Which of 13 crystals of space group R3 has an elastic constant C12 of 19 GPa, within 3 GPa? The elastic constant C12 is calculated with MACE-MPA-0 in MACE 0.3.16, one candidate at a time.

The following values of volume per atom for the candidates come from earlier calculations.

| candidate | volume per atom (Å³) |
|---|---|
| Co3IrSi4 | 11.468 |
| TiAlBi2O6 | 12.058 |
| ScGa2BiO6 | 11.844 |
| GaFeBi2O6 | 12.853 |
| In3BiO6 | 14.078 |
| NiSiBi2O6 | 11.602 |
| HfZn2GeO6 | 10.908 |
| MnCo3Ge3Pb | 14.484 |
| MgZnSn2O6 | 11.794 |
| NaTaNbAgO6 | 13.807 |
| Na2ZrMoO6 | 12.715 |
| Cu3PO4F3 | 15.431 |
| Li2BiPO6 | 10.781 |

For crystals of space group R3, earlier results show that the elastic constant C12 is mostly lower when the volume per atom is larger, so the next candidate is chosen with that in mind.

Na2ZrMoO6 comes first. Its elastic constant C12 is 62 GPa. That lies above the target. Choosing a larger volume per atom leads to MnCo3Ge3Pb, at 14.484 Å³, which gives 73 GPa. Against expectation, the value for MnCo3Ge3Pb moves off target. Other factors besides volume per atom play a part, and the search goes on. Since the value is too high, Cu3PO4F3 follows, with its larger volume per atom of 15.431 Å³. The result is 19 GPa. Its result matches the target of 19 GPa within the tolerance, and the search stops after three runs.